A crystal with a chosen band gap among crystals that contain zinc

Among 13 crystals that contain zinc, we look for one with a band gap of 1.64 eV, within 0.20 eV. Each candidate is calculated in turn with LDA in CP2K. The structures used here had first been relaxed with PBEsol.

The mean atomic mass of each candidate is already known and listed below.

| candidate | structure | mean atomic mass (u) |
|---|---|---|
| ZnCdSn2O6 | R3 | 51.12 |
| ZnCo2S4 | spinel | 44.50 |
| ZnCdSeS | P3m1 | 72.21 |
| Mg4ZnO5 | C2/m | 24.26 |
| Na2CaZnF6 | P4/mmm | 26.54 |
| CaZn9Co2 | P6/mmm | 62.20 |
| MgZnAl4O8 | F-43m | 23.26 |
| MgZn7Cd2Te10 | Pm | 99.14 |
| ScZnInO4 | R3m | 41.31 |
| Zn2GaNiSb2 | P-4m2 | 83.78 |
| Zn3SeS2 | P31m | 56.54 |
| Mg2ZnO3 | Immm | 27.00 |
| ZnCr4GeC2 | P-6m2 | 46.25 |

For crystals that contain zinc, previous calculations show a trend: as the mean atomic mass rises, the band gap mostly falls. A higher mean atomic mass therefore suggests a smaller band gap. First comes ZnCr4GeC2, whose band gap is 0.00 eV. Too low. The next candidate should have a lower mean atomic mass, so we take MgZnAl4O8 (23.26 u). Its result is 4.38 eV. The last two results, joined by a straight line, reach the target at a mean atomic mass of about 37.64 u. Next comes ScZnInO4, the closest left at 41.31 u, which gives 1.74 eV. Its value matches the target of 1.64 eV within the tolerance, so this is the crystal the search looked for.